# Picking a crystal from crystals that contain iron by its mean nearest-neighbour distance

Target: a mean nearest-neighbour distance of 2.2794 Å, with a tolerance of 0.0100 Å. Candidates: 12 crystals that contain iron. Each is calculated in turn with MACE-MPA-0 in MACE 0.3.16. Below, each candidate appears with its mean atomic mass, which is already known.

| candidate | mean atomic mass (u) |
|---|---|
| MnFeNiPdPt4 (Amm2) | 132.03 |
| ZnGaFe6 (P2/m) | 58.77 |
| LiZnFe2As2 (Pmma) | 55.64 |
| AlFeCo2 (P4/mmm) | 50.17 |
| Fe2CoNi2Pt3 (Pmm2) | 109.16 |
| Mn2Fe2CoNiPt2 (Pc) | 91.17 |
| Fe3Mo3Sn2 (P-6m2) | 86.60 |
| FeCuSe2 (P3m1) | 69.33 |
| YHfFe2Co2 (Imm2) | 82.83 |
| Fe5CuSe6 (R-3) | 68.05 |
| Fe4P (Pm-3m) | 50.87 |
| FeCuP (P-62m) | 50.12 |

We choose candidates with one rule in mind: in earlier results for crystals that contain iron, those with a higher mean atomic mass mostly had a larger mean nearest-neighbour distance. Candidate one: YHfFe2Co2. Result: 2.6050 Å. The last value is too high. A lower mean atomic mass points to AlFeCo2, at 50.17 u, which gives 2.4649 Å. The value is above the target. A lower mean atomic mass is therefore sought, and FeCuP (50.12 u) is calculated next, giving 2.2809 Å. This is the crystal we were looking for, so the search ends here.